The aim is to find the biaxial strain in the (001) plane that brings the volume per atom of Ti3TaSi4 (Pmmm) to 15.170 Å³, to within 0.060 Å³. Each run is a calculation with PET-MAD-S 1.6 in UPET. Calculations are available only at 0, +1.5, +3 and +4.5 %.

At 0 %, the first calculation gives 14.762 Å³. So far the value is too low. It is known that stretching a crystal usually gives it more volume, and this points to +3 % as the next setting. The calculation there gives 15.332 Å³.

Drawing a straight line through the last two results puts the target near +2.1 %. The run is made at +1.5 %, the nearest available setting, and gives 15.040 Å³. The settings +1.5 % and +3 % are neighbours, and the target of 15.170 Å³ lies between their results, yet neither result falls within the tolerance. The closer of the two is +1.5 %, with 15.040 Å³. A straight line between the two results would reach the target at about +2.2 %.